The question is which of 10 crystals that contain chlorine has a mean nearest-neighbour distance of 2.42 Å, within 0.01 Å. The mean nearest-neighbour distance is calculated for one candidate at a time with r2SCAN+rVV10 in the unnamed plane-wave code.

The table below gives the known mean atomic mass of every candidate.

| candidate | structure | mean atomic mass (u) |
|---|---|---|
| RbFeCl3 | P6_3/mmc | 49.5 |
| KLiMnCl6 | P312 | 34.9 |
| Li2ReCl6 | R-3 | 45.9 |
| Tl2SnCl6 | Fm-3m | 82.2 |
| Li6MnCl8 | Fm-3m | 25.3 |
| CdBiClO2 | Cmcm | 77.8 |
| Ba4Cl5F3 | Pm | 65.3 |
| H5C9SClO | P-1 | 11.6 |
| KNaMnCl6 | P312 | 36.6 |
| KMnCuCl6 | P312 | 41.1 |

For crystals that contain chlorine, the mean nearest-neighbour distance is mostly larger where the mean atomic mass is higher, according to earlier results. This relation informs the selection.

For KMnCuCl6, the first candidate, the result is 2.47 Å. To bring the result down, a candidate with a lower mean atomic mass is needed. The next calculation is for KLiMnCl6, with a mean atomic mass of 34.9 u, and gives 2.39 Å. From the last two results, a straight line gives a mean atomic mass of about 37.2 u as the estimate for the target. The candidate closest to it among those remaining is KNaMnCl6 (36.6 u), for which the calculation gives 2.42 Å. This lies within the tolerance, and the crystal is accordingly the one being looked for.